# Strain normal to the plane of NiO2 (P-3m1) as a function of biaxial strain in the (0001) plane

The aim is to set the biaxial strain in the (0001) plane so that NiO2 (P-3m1) reaches a strain normal to the plane of 0.47 %, to within 0.20 %. Calculations with PET-OMAD-S+D3(BJ) in UPET 0.3.1 are used for this. We can only run the calculations at -1.5, -0.75, +0.75 and +1.5 %.

To begin, we take +0.75 %. This yields -2.46 %.
The current value is too low. It is known that a crystal that is stretched in a plane usually gets thinner across it. This points towards -1.5 %, which gives 1.06 %.
The target is now bracketed by -1.5 % and +0.75 %. In between lies -0.75 %. There the value is 0.60 %.
This is within the tolerance, so the search ends.
To hit 0.47 % exactly, one would need about -0.686 %, by interpolation between the runs.